A search is made among 8 crystals of space group P4mm that contain oxygen for a density of 8.2 g/cm³, within 0.1 g/cm³. One candidate at a time is calculated, with PBEsol in VASP. For guidance, the already known mean atomic mass of every candidate is tabulated below.

```
candidate,mean atomic mass (u)
NaHf2BiO6,68.5
SnPbO3,74.8
ZrHfGe2O6,51.1
ScBiO3,60.4
CaHf2PbO6,70.0
Sr2SnPbO6,59.7
HfSnO3,69.0
MgZrO3,32.7
```

Previous results for crystals of space group P4mm that contain oxygen indicate that a higher mean atomic mass mostly comes with a higher density. Candidates were chosen with this in mind.

The first candidate is Sr2SnPbO6, with a density of 6.9 g/cm³.

To bring the result up, CaHf2PbO6 is calculated next, with a higher mean atomic mass of 70.0 u. It gives 8.4 g/cm³.

Linear estimate: a mean atomic mass of about 68.6 u. Nearest remaining candidate: NaHf2BiO6, at 68.5 u. Result: 8.2 g/cm³.

With this, a crystal matching the target of 8.2 g/cm³ is identified. The search ends here.